This memo sets out a search for the pressure giving Cs2IF (R-3m) a change in volume per atom of -23.4 % within 0.7 %, using PBE calculations in CP2K. The settings that can be calculated are 1.5, 3, 4.5 and 6 GPa. Values in between cannot be run.

A first calculation at 1.5 GPa yields -9.4 %.

Because the first setting was at the edge of the range and its value was too high, the remaining settings all lie in one direction. 3 GPa follows and returns -15.4 %.

The last two runs, joined by a straight line, point to about 5.0 GPa. The run at 4.5 GPa, the nearest available, gives -19.7 %.

A straight line through the last two runs reaches the target at about 5.8 GPa. The nearest available setting is 6 GPa, which gives -23.1 %.

This meets the target of -23.4 % within tolerance. The search is complete after four runs.